# Tuning the mean nearest-neighbour distance of Pt3Ge (C2/m) by pressure

For Pt3Ge (C2/m) we search for the pressure that gives a mean nearest-neighbour distance of 2.5251 Å within 0.0010 Å. Each run is a PBE calculation in CP2K. The setup allows runs at 0, 3, 6 and 12 GPa and at nothing in between.

The first run, at 0 GPa, gives 2.5315 Å. The current result is too high. It helps to recall that pressure usually brings the atoms closer together. Following that, we moved to 6 GPa, with a result of 2.5196 Å.

The linear estimate from the two latest results is about 3.2 GPa. At 3 GPa, the nearest available setting, the result is 2.5253 Å. This is close enough to the target of 2.5251 Å, and the search stops after three runs.